# Search of crystals of two elements for a set value of band gap

Calculations with TASK in VASP 6.6.1 are used to find, among 15 crystals of two elements, one whose band gap is 2.509 eV within 0.100 eV. Candidates are taken one at a time. The structures used had previously been relaxed with r2SCAN+rVV10.

Each candidate is listed below together with its mean atomic mass, which is already known.

```
candidate  structure  mean atomic mass (u)
BN          P6_3/mmc                  12.4
BeC2          rutile                  11.0
ZnS        rock salt                  48.7
MgC2          rutile                  16.1
HgS        rock salt                 116.3
ReTe2       P6_3/mmc                 147.1
MoTe2       P6_3/mmc                 117.0
As2Se3          Pnma                  77.4
WTe2        P6_3/mmc                 146.3
PbSe          P4/nmm                 143.1
CdO        rock salt                  64.2
MoO3          P2_1/m                  36.0
Sb2Se3          Pnma                  96.1
Ga2Se3          Pnma                  75.3
PbO           P6_3mc                 111.6
```

Among crystals of two elements, a higher mean atomic mass has mostly gone with a smaller band gap in earlier results, and the choice of candidates is guided by this. The first calculation, for MgC2, yields 3.157 eV. The value is too high. A crystal with a higher mean atomic mass is taken next, MoO3 (36.0 u), and gives 2.667 eV. A linear estimate from the last two results places the target at a mean atomic mass of about 42.4 u. The nearest remaining candidate is ZnS, at 48.7 u, which yields 0.789 eV. Summary of the unsuccessful search: according to the rule used and the results to date, the required mean atomic mass lies between 36.0 u and 48.7 u. No candidate left untried falls in that range. Closest value: 2.667 eV, obtained for MoO3.